For AlIn2Sb2As (F222), the share of In replaced by Ga giving a density of 6.640 g/cm³, within 0.020 g/cm³, is located through PBEsol calculations in VASP. Only the following settings are available for runs: 0, 25, 50, 75 and 100 %.

A first calculation at 50 % yields 6.447 g/cm³. The value is below target. To find the direction, the next run is at 25 %: 6.548 g/cm³. From a straight line through the last two points, the target lies near 2 %. At 0 %, the nearest setting, the result is 6.636 g/cm³. This is close enough to 6.640 g/cm³. The search is complete.